The search looks among 11 crystals that contain chlorine for one with a mean nearest-neighbour distance of 2.636 Å, to within 0.040 Å. Candidates are calculated one after the other with PBEsol in VASP. Below, each candidate is listed with its mean atomic mass, which is known beforehand.

| candidate | structure | mean atomic mass (u) |
|---|---|---|
| Ba2NaClO6 | Fm-3m | 42.9 |
| RbClF2 | R-3m | 39.7 |
| La10Sn6ICl | P-31m | 125.8 |
| K2AuCl3 | P-3m1 | 63.6 |
| TiClF3 | cubic perovskite | 28.1 |
| RbTlCl3 | Fm-3m | 79.2 |
| ZnCl2 | I-42d | 45.4 |
| SrICl | half-Heusler | 83.3 |
| Cs2InCuCl6 | Fm-3m | 65.7 |
| Ba3In2Cl2O5 | I4/mmm | 66.0 |
| Cs2SiCl2F4 | I4/mmm | 49.0 |

The choice is guided by a trend seen in earlier results for crystals that contain chlorine: those with a higher mean atomic mass mostly show a larger mean nearest-neighbour distance. First, RbClF2 is calculated. Its mean nearest-neighbour distance is 2.113 Å. The result is below the target. The next candidate, RbTlCl3, has a higher mean atomic mass of 79.2 u and gives 2.885 Å. By a linear estimate from the last two results, the target lies near a mean atomic mass of 66.5 u. The closest remaining candidate is Ba3In2Cl2O5 (66.0 u), which gives 2.440 Å. The search ended without a match. Judging by the results so far and the rule that guided the search, the wanted crystal should have a mean atomic mass between 66.0 u and 79.2 u, but none of the untried candidates falls in that range. The closest result was that of Ba3In2Cl2O5, at 2.440 Å.